**A target ionisation energy among films that contain magnesium**

The aim is to find, among 11 films that contain magnesium, a crystal whose ionisation energy comes to 5.9 eV within 0.1 eV. The ionisation energy of one candidate at a time is calculated with LDA in VASP.

Earlier calculations supply the band gap of the candidates, and the table below gathers these values.

\begin{tabular}{lrrr}
\hline
candidate & crystal structure & film & band gap (eV) \\
\hline
MgO(001) & rock salt & 12.5 Å & 3.80 \\
MgSn2Br6(10-10) & P-31m & 18.2 Å & 1.78 \\
MgZn4S5(11-20) & R3m & 7.6 Å & 2.55 \\
MgCd3O4(110) & – & 14 Å, Mg at the surface & 0.39 \\
Mg2ZnCdO4(11-20) & P3m1 & 8.2 Å & 1.61 \\
MgGeO3(11-20) & R-3 & 4.9 Å & 2.72 \\
MgZn2TeS2(010) & – & 12 Å, Te at the surface & 1.10 \\
MgHgS2(11-20) & R3m & 4.1 Å & 2.49 \\
Mg2Ge(110) & antifluorite & 13.5 Å & 0.35 \\
MgZn2S3(010) & Cm & 17.2 Å & 2.48 \\
Mg3ZnS4(110) & P4/mmm & 12.7 Å & 1.18 \\
\hline
\end{tabular}

The choice of candidates followed a trend seen in earlier results for films that contain magnesium, where a larger band gap mostly comes with a higher ionisation energy. Calculating MgCd3O4(110) first yields an ionisation energy of 5.4 eV. That result is too low, so the next candidate is a crystal with a larger band gap: MgZn2TeS2(010), whose band gap is 1.10 eV. It gives 4.7 eV. With MgZn2TeS2(010), the result moved the wrong way despite the rule of thumb, so other factors besides the band gap play a part. The search is continued. To bring the value up, the search turns to MgZn4S5(11-20), which has a larger band gap of 2.55 eV. Its result is 6.2 eV. According to a linear estimate based on the last two results, a band gap of about 2.26 eV should meet the target. Of the remaining candidates, MgZn2S3(010) lies closest at 2.48 eV, and the calculation returns 6.1 eV. Being above the target, this calls for a smaller band gap. The next candidate is therefore MgSn2Br6(10-10), whose band gap of 1.78 eV leads to 6.0 eV. This crystal is therefore the one the search was looking for, found after five runs.